One at a time, 11 crystals of three elements are calculated with MGGAC in VASP until one has an effective hole mass of 1.28 mₑ, within 0.06 mₑ. All structures had first been relaxed, using HSE06.

Earlier calculations give the band gap of each candidate:

```
candidate          band gap (eV)
Ca2PbO4 (I4/mmm)             2.5
LaAlO3 (R-3c)                4.7
Si5SnN8 (Pm)                 4.0
Ca2ZrO4 (I4/mmm)             3.9
ScInS2 (P6_3/mmc)            0.8
Ge2Bi2Se5 (Cm)               0.8
YTaO4 (P2/c)                 4.8
SrPbO2 (P-3m1)               1.0
Nb2MoO8 (Cmm2)               1.9
SrCaO2 (P-3m1)               3.7
Ca2SnO4 (I4/mmm)             4.2
```

Earlier results for crystals of three elements show that those with a larger band gap mostly have a larger effective hole mass. This guides the choice. The search starts with LaAlO3: 1.64 mₑ. This is more than the target, which points toward a smaller band gap. SrCaO2, with 3.7 eV, gives 0.92 mₑ. A linear estimate from the last two results points to a band gap of about 4.2 eV. The nearest remaining candidate is Ca2SnO4, at 4.2 eV, which gives 1.32 mₑ. The search therefore ends here with the crystal sought.